This section determines the pressure at which YNiSb (half-Heusler) has a maximum zone-centre phonon frequency without LO shift of 211.69 cm⁻¹, to within 0.70 cm⁻¹, using PBEsol calculations in Quantum ESPRESSO 7.5. I could run the calculations only at the following settings: 0, 1.5, 3 and 4.5 GPa.

The starting point was 0 GPa, where the value came out as 201.96 cm⁻¹. Since the first result, taken at the outermost setting, was too low, only one direction was left to explore. The next run used 3 GPa and returned 211.90 cm⁻¹. The result meets the target of 211.69 cm⁻¹ within the tolerance, which ended the search after two runs. Between the runs, the value of 211.69 cm⁻¹ would be met exactly at roughly 2.94 GPa.